The question is which of 12 films that contain gallium has an ionisation energy of 4.55 eV, within 0.05 eV. The ionisation energy is calculated with PBE in VASP, one candidate at a time.

The following table collects the band gap of each candidate from earlier calculations.

```
candidate           crystal structure    film  band gap (eV)
Al3Ga2SbAs4(11-20)                R3m   8.2 Å            1.0
Ga3AlN4(11-20)                   P3m1   6.4 Å            1.9
Al4GaP5(100)                      I-4   8.7 Å            0.7
GaP(110)                  zinc blende   9.7 Å            1.0
Al5GaN6(10-10)                   P31m   4.7 Å            1.9
Al2Ga3P5(11-20)                   R3m   7.8 Å            1.3
Al3GaPN3(11-20)                  P3m1   8.3 Å            0.6
Al2Ga3As5(11-20)                  R3m   4.1 Å            1.7
Ga2PN(11-20)                     P3m1   7.1 Å            1.0
Ga2BiSb(110)                    I-42d   4.5 Å            0.8
CsGaS2(001)                      C2/c  11.0 Å            2.6
Cs2GaAgF6(110)                  Fm-3m  12.7 Å            2.7
```

Earlier results for films that contain gallium show that those with a larger band gap mostly have a higher ionisation energy, and this guides the choice of candidates. First, Ga2PN(11-20) is calculated, giving an ionisation energy of 5.35 eV. With the result above the target, the search moves to a smaller band gap and takes Al3GaPN3(11-20) (0.6 eV), which gives 4.57 eV. This is the crystal that matches 4.55 eV, found after two runs.